Matching a wanted maximum atomic spin moment within films with (001) faces that contain iron

Among 13 films with (001) faces that contain iron, we search for one whose maximum atomic spin moment is 2.6 μB within 0.1 μB. The candidates are calculated one by one with PBEsol, using GPAW. We start from results that are already available. Earlier calculations give the following values of mean nearest-neighbour distance for the candidates.

| candidate | crystal structure | film | mean nearest-neighbour distance (Å) |
|---|---|---|---|
| Ga3Fe(001) | P4_2/mnm | 6.5 Å | 2.3808 |
| FeGe(001) | P2_13 | 4.6 Å | 2.4015 |
| FeNi(001) | Pmma | 8.6 Å | 2.4318 |
| Fe2CoPd(001) | Cmcm | 6.1 Å | 2.4461 |
| Ta2Fe7(001) | – | 13 Å, Ta at the surface | 2.4543 |
| FeSi(001) | P2_13 | 4.4 Å | 2.2917 |
| FeB(001) | Pnma | 4.0 Å | 1.8663 |
| InFe(001) | – | 7 Å, Fe at the surface | 2.6137 |
| FeCo2Se4(001) | C2/m | 5.3 Å | 2.2414 |
| Fe2SiGe(001) | P2_1 | 4.5 Å | 2.3133 |
| Fe2Ni3(001) | – | 9 Å, Fe at the surface | 2.4487 |
| Fe7Mo2(001) | – | 13 Å, Mo at the surface | 2.4431 |
| RbFeS2(001) | C2/c | 9.5 Å | 2.4026 |

Earlier results suggest a useful rule for films with (001) faces that contain iron: those with a larger mean nearest-neighbour distance mostly have a larger maximum atomic spin moment. The search followed this rule.

The search begins with FeCo2Se4(001). Its maximum atomic spin moment is 1.3 μB. To bring the value up, we take InFe(001), which has a larger mean nearest-neighbour distance (2.6137 Å). This gives 2.6 μB. This is within the tolerance of the target value, so this crystal is the one we wanted and no further candidates need to be checked.